Search among crystals of three elements for a given refractive index

This entry seeks a crystal with a refractive index of 2.18, within 0.02, among 11 crystals of three elements. Each candidate is calculated in turn with r2SCAN+D3(BJ), using the unnamed plane-wave code. Before these calculations, the structures were relaxed with r2SCAN.

Values of the minimum direct gap from earlier calculations are given for each candidate in the table below.

\begin{tabular}{lr}
\hline
candidate & minimum direct gap (eV) \\
\hline
K3NbO8 (I-42m) & 3.434 \\
ThHf2O6 (C2/m) & 5.670 \\
Al3InO6 (R-3) & 4.698 \\
LaNbO4 (I4\_1/a) & 4.756 \\
Ba4ClF7 (Pm) & 6.728 \\
MgHfO3 (R-3) & 5.640 \\
ZrHfO4 (Pc) & 4.393 \\
LuVO4 (I4\_1/amd) & 3.316 \\
Mg4ClF7 (Pm) & 5.136 \\
Ca4ClF7 (Pm) & 6.649 \\
ZnGeO3 (R-3) & 3.360 \\
\hline
\end{tabular}

Within crystals of three elements, earlier work shows that a lower refractive index is mostly found together with a larger minimum direct gap, and candidates are chosen accordingly. MgHfO3 is taken first. Its refractive index is 1.93. The value lies below the target, so ZrHfO4, whose minimum direct gap of 4.393 eV is smaller, is calculated next, giving 2.17. As the value meets the target of 2.18 within the tolerance, the search ends with this crystal.